Search over the biaxial strain in the (001) plane for Si7SnC8 (Cm), target in-plane stress −2.865 GPa, tolerance 0.500 GPa. Method MACE-MPA-0+D3(BJ), program MACE. Only the following settings are open for runs: -1, -0.5, +0.5 and +1 %.

First run at +1 %: 4.929 GPa. The value is too high. More stretching needs more tensile stress, so the search moves to +0.5 %, which gives 2.501 GPa. Straight-line estimate: −0.61 %. Next run at the nearest available setting, −0.5 %. Result −2.609 GPa. That meets the target −2.865 GPa within tolerance. Search stopped after three runs.